## Setting the volume per atom of Ti2Al3Co3 (P-4m2): a search over biaxial strain in the (001) plane

Calculations with PET-OMat-S in UPET 0.3.1 determine the biaxial strain in the (001) plane at which Ti2Al3Co3 (P-4m2) has a volume per atom of 13.527 Å³, to within 0.020 Å³. Runs are available only at -1.5, -0.75, 0, +0.75 and +1.5 %.

The first run, at 0 %, gives 13.349 Å³. The value is too low. Since stretching a crystal usually gives it more volume, the next setting is +0.75 %, which gives 13.438 Å³. The last two runs, joined by a straight line, put the target near +1.50 %. The run at +1.5 %, the closest setting available, gives 13.523 Å³. This meets the target of 13.527 Å³ within tolerance, so no further runs are needed.

Complete run log, in sequence:

```
strain (%),volume per atom (Å³)
0,13.349
0.75,13.438
1.5,13.523
```